# Thickness of a film with (110) faces required for a given electron affinity of CaO (rock salt)

Target: an electron affinity of 1.467 eV for CaO (rock salt), within 0.004 eV. Variable: thickness of a film with (110) faces. Method: PBE in the unnamed plane-wave code. For this search, runs are limited to 3.4, 6.8, 10.2 and 13.7 Å.

Starting point: 3.4 Å, with a result of 1.511 eV. The first run used the outermost setting and gave a value that is too high. Only settings on one side remain, so the next run uses 10.2 Å. It gives 1.438 eV.

With the target bracketed by 3.4 Å and 10.2 Å, the setting 6.8 Å is tried next and gives 1.467 eV. That lies within the tolerance, so no further run is needed. Total: three runs.